Among 9 crystals that contain silicon, we look for a band gap of 0.9 eV within 0.2 eV. Candidates are run one after another with G0W0@PBE in VASP. All crystal structures used here come from an earlier relaxation with LDA.

The candidates and their known mean atomic masses are as follows.

| candidate | structure | mean atomic mass (u) |
|---|---|---|
| Si3Ge | P-4m2 | 39.22 |
| Si2CO6 | C2 | 18.24 |
| SiGe | P3m1 | 50.36 |
| Si3Sn | P-4m2 | 50.74 |
| SnSiO4 | I4_1md | 35.13 |
| TiSi3C4 | P3m1 | 22.52 |
| SiGeO4 | I4_1md | 27.45 |
| TiSiO4 | Cmmm | 23.32 |
| HfSi3O8 | C2/m | 32.56 |

Guiding the search is a trend seen earlier in crystals that contain silicon, whose members with a higher mean atomic mass mostly show a smaller band gap.

Starting from Si3Sn, the calculated band gap is 0.6 eV.

Since the result falls short, the next pick has a lower mean atomic mass: SiGe at 50.36 u, yielding 0.8 eV.

The search is therefore over: this crystal meets 0.9 eV.